Question: which of 9 films that contain sodium has an electron affinity of 1.1 eV, within 0.1 eV? The electron affinity is calculated with PBE+D3(BJ) in VASP, one candidate at a time. Lattice parameters and atomic positions come from an earlier relaxation with PBE.

The band gap of each candidate, known from earlier calculations, is listed below.

```
candidate        crystal structure    film  band gap (eV)
CsNa2BO3(100)                 Pmmn  14.7 Å            2.0
K4NaCl5(100)                  C2/m  12.8 Å            3.7
Na2HgO2(110)                I4/mmm   9.8 Å            1.9
NaGaSe2(101)                I4/mcm   7.4 Å            1.9
Na2ClF(110)                 P4/mmm  13.3 Å            5.0
NaAgO(110)            half-Heusler   6.0 Å            0.5
Na2LiGaAs2(110)               Cmce  13.9 Å            0.7
Na3P(0001)                P6_3/mmc  17.7 Å            0.4
NaBiSeS(100)                Pmn2_1   8.4 Å            0.6
```

Earlier results for films that contain sodium show that those with a larger band gap mostly have a smaller electron affinity. This guides the choice of candidates.

First, Na2HgO2(110) is calculated, giving 2.9 eV. The result is too high. K4NaCl5(100), with a larger band gap of 3.7 eV, follows and gives 1.1 eV. This meets the target within the tolerance, and the search among the crystals ends here.